For BaNi2As2 (I4/mmm), which strain along [001] under uniaxial stress brings the volume per atom to 20.03 Å³, within 0.01 Å³? We calculate it with PBE, using SIESTA. The settings we can actually compute are -2, -1, 0, +1 and +2 %, and no others.

At 0 % the result is 20.12 Å³. The value so far is too high. Since stretching a crystal usually gives it more volume, the next setting to try is -2 %, and it gives 19.95 Å³. Fit a straight line to the last two results and the target lands at roughly -1.1 %. At -1 %, the nearest setting, we get 20.03 Å³. The result matches 20.03 Å³ within the tolerance, which ends the search after three runs.

The table below lists every run described above, in the order they were made.

| strain (%) | volume per atom (Å³) |
|---|---|
| 0 | 20.12 |
| -2 | 19.95 |
| -1 | 20.03 |